The question is which of 15 crystals that contain nickel reaches a density of 4.724 g/cm³ within 0.200 g/cm³. Each candidate gets its own r2SCAN+rVV10 calculation in VASP. Below are the candidates with their known mean atomic mass.

| candidate | mean atomic mass (u) |
|---|---|
| NiSe (P4_2/mmc) | 69 |
| NiW2 (fluorite) | 142 |
| FeNi (P4/mmm) | 57 |
| Ni7PtSi8 (Cm) | 52 |
| CoNi (CsCl type) | 59 |
| ZnNi3 (Cu3Au type) | 60 |
| FeNi (CsCl type) | 57 |
| CoNi4Si10 (I4/mmm) | 38 |
| NiSe2 (P6_3/mmc) | 72 |
| ZrInNi4 (F-43m) | 73 |
| Ni2PdSn (Heusler) | 86 |
| NiSe (NiAs type) | 69 |
| Zr3Ni2RuSi3 (P3m1) | 64 |
| NiO2 (fluorite) | 30 |
| Li3VNi3O8 (R-3m) | 25 |

I rely on a trend seen in earlier results for crystals that contain nickel: those with a higher mean atomic mass mostly have a higher density. For FeNi (CsCl type), the first candidate, I get 8.390 g/cm³. To bring the value down I go to a lower mean atomic mass: Li3VNi3O8 at 25 u gives 4.625 g/cm³. I stopped here, since this crystal fits the target of 4.724 g/cm³.